## Locating a crystal of required formation energy among crystals that contain vanadium

Among 14 crystals that contain vanadium we look for a crystal whose formation energy is -0.285 eV/atom to within 0.040 eV/atom. Each candidate is calculated separately with MS-PBEl, using VASP. For each candidate, the table lists the mean nearest-neighbour distance obtained in earlier calculations.

```
candidate        mean nearest-neighbour distance (Å)
Ta2VN3 (R32)                                   2.168
VMo2N3 (R32)                                   2.128
V6SnPb (Pm-3)                                  2.545
MgVSe2 (C2/m)                                  2.697
V3Ga2WC2 (P3m1)                                2.199
V6CN2 (P-31m)                                  1.994
MgVO2 (C2/m)                                   2.107
NbVN2 (P3m1)                                   1.911
V6AlSn (Pm-3)                                  2.447
V6GeSn (Pm-3)                                  2.436
V2Si3Ge (Amm2)                                 2.567
VMo3 (Fm-3m)                                   2.691
V3Mo (Fm-3m)                                   2.621
VW2N3 (R32)                                    2.138
```

For crystals that contain vanadium, earlier results indicate that a larger mean nearest-neighbour distance mostly goes with a higher formation energy. The search uses this relation.

First, V3Ga2WC2 is calculated, with a formation energy of -0.408 eV/atom. The result is below the target. The next candidate should have a larger mean nearest-neighbour distance, and V6AlSn (mean nearest-neighbour distance 2.447 Å) gives -0.131 eV/atom. This is too high, so a crystal with a smaller mean nearest-neighbour distance is taken next: V6GeSn, with 2.436 Å. It gives -0.250 eV/atom. This matches the target of -0.285 eV/atom within the tolerance. The crystal sought has been found.